For CuI (P4/nmm), which number of layers gives a minimum direct gap of 3.33 eV, within 0.05 eV? Each run is a GLLB-SC calculation in GPAW. The geometries come from an earlier relaxation with r2SCAN+D3(BJ). The calculations can be done at 1, 2, 3 and 5 layers and at no other setting.

Start at 3 layers. Result: 3.48 eV.

A second run is needed to find the direction, since the value is too high. At 1 layer it gives 4.24 eV.

The last change made things worse. Going the other way, the run at 5 layers gives 3.30 eV.

The target was 3.33 eV. This result is within the tolerance, so the search ends.